Finding a suitable electron affinity among sheets that contain selenium

Using PBEsol in GPAW 26.7.0, we calculate the electron affinity of 8 sheets that contain selenium one at a time until one reaches 5.22 eV, within 0.05 eV. The crystal structures entering these calculations had been relaxed with r2SCAN+D3(BJ) in a prior step. Each candidate's band gap is known from earlier calculations. These values are shown below.

```
candidate           form  band gap (eV)
ZrPtSn2Se8      2 layers            0.4
Pt2SnSe4S2  single layer            1.7
Hf3SeS5         3 layers            1.0
MoSe2           3 layers            1.0
MoTeSe          4 layers            0.5
BiSbTeSe2   single layer            0.8
WMoSe3S         2 layers            1.1
HfSeS           5 layers            0.5
```

Earlier results give a useful pointer here: among sheets that contain selenium, those with a larger band gap tend, in most cases, to have a smaller electron affinity.

A first calculation on Pt2SnSe4S2 yields 4.26 eV. That falls short of the target, which points to a smaller band gap. The next candidate is Hf3SeS5 (1.0 eV), and it yields 5.20 eV. That crystal meets the target within the tolerance, so the search concludes here, having taken two runs.